The aim is to find the pressure at which the mean nearest-neighbour distance of CsPbI3 (cubic perovskite) reaches 3.11 Å, to within 0.01 Å. Calculations with LDA in GPAW are used for this. No settings other than 0, 2, 4 and 6 GPa are available for calculation.

The first run, at 0 GPa, gives 3.32 Å. The value so far is too high. Since pressure usually brings the atoms closer together, the next setting is 4 GPa, which gives 3.17 Å.

A straight line through the last two runs reaches the target at about 5.6 GPa. The nearest available setting is 6 GPa, which gives 3.12 Å. This is within the tolerance, so the search ends.